Using VASP with PBE, I looked for the share of Sb replaced by As at which the shear modulus of GaSb (zinc blende) came to 29.22 GPa, allowing a deviation of 0.60 GPa. Runs were possible at 0, 25, 50, 75 and 100 % and at no other settings.

The first run, at 100 %, gave 40.03 GPa. The result from the first run, made at an end setting, was too high. Because no setting existed past that end, the search could only continue in one direction, and 75 % gave 35.16 GPa. Drawing a straight line through the last two results put the target at roughly 45 %, so I ran the closest available setting, 50 %. It gave 32.46 GPa. The last two runs, joined by a straight line, pointed to about 20 %. The closest setting I could use was 25 %, and it gave 30.98 GPa. The last step had gone the right way but not far enough, so the next run was at 0 %, further on. It gave 28.82 GPa. That was within the tolerance of the target, so the search stopped there. Interpolating between the runs, exactly 29.22 GPa would have been reached at about 4.6 %.